Which of 11 crystals that contain molybdenum had a volume per atom of 10.02 Å³, within 0.20 Å³? We calculated one candidate after another with PET-OMat-S in UPET.

For guidance, the mean atomic mass was already available for every candidate, as listed.

```
candidate     structure  mean atomic mass (u)
Zr3CrMo4N8         P3m1                 51.35
W3Mo5N8              Cm                 71.46
VMo3P4             Pmm2                 57.84
Ti2AlMo          P4/mmm                 54.67
ZrMoC2             R-3m                 52.80
TiCrMo2N4          P2/m                 43.47
W2Mo5N7           P-6m2                 67.53
TiMo3N4           Pm-3m                 48.97
Co2PtMo          I4/mmm                102.22
RhIrWMo            Pmmm                143.73
HfMo2       cubic Laves                123.46
```

Earlier results for crystals that contain molybdenum showed that those with a higher mean atomic mass mostly had a larger volume per atom, and this guided the choice.

First, TiCrMo2N4 was calculated and gave 9.65 Å³.

This was too low, so the next candidate had a higher mean atomic mass: Zr3CrMo4N8, at 51.35 u. It gave 10.79 Å³.

The linear estimate pointed to a mean atomic mass of about 46.03 u. Among the remaining candidates, TiMo3N4 was nearest with 48.97 u, and it gave 10.02 Å³.

With this result the crystal was identified, and the search was complete.